Selecting a crystal with a target effective hole mass from crystals that contain tellurium

From 14 crystals that contain tellurium, a crystal with an effective hole mass of 1.11 mₑ, within 0.06 mₑ, was sought. Each candidate was calculated individually with r2SCAN+rVV10 in VASP. These calculations were performed on structures previously relaxed with rev-vdW-DF2.

Earlier calculations had given the band gap of every candidate. These values are collected in the following table.

```
candidate           band gap (eV)
MoTeSe (P-6m2)                0.6
SnBiSbTe4 (P2_1/m)            0.4
Sn4TeSe2S (Pm)                0.7
GeSb2Te2S2 (R3m)              0.5
Ge2Bi2Te4S (R3m)              0.6
FeTe2C2N2 (C2/m)              1.1
GeBiSbTe4 (Cm)                0.3
Y2Ge2Te5 (P-3m1)              1.0
Ge2BiAsTe5 (P3m1)             0.3
Ge3SnTe2S2 (Pm)               0.6
Ge2Bi3SbTe8 (Cm)              0.4
WMoTe4 (Cc)                   0.9
MoTeSe (P6_3mc)               0.8
Ge2Bi3SbTe8 (Pm)              0.6
```

For crystals that contain tellurium, previous results indicated that a larger band gap was mostly accompanied by a larger effective hole mass. This trend was used to choose the next candidate.

For Sn4TeSe2S, the first crystal calculated, the result was 0.25 mₑ. The next candidate, Y2Ge2Te5, was chosen for its larger band gap of 1.0 eV, because the previous value was too low. It gave 1.56 mₑ. A linear estimate from the two most recent results put the target near a band gap of 0.9 eV. The closest remaining candidate was WMoTe4, with 0.9 eV, which yielded 1.33 mₑ. A straight line through the last two results placed the target at a band gap of about 0.8 eV. Of the remaining candidates, MoTeSe (P6_3mc) came closest (0.8 eV) and gave 1.09 mₑ. With this result, the crystal that was looked for had been found.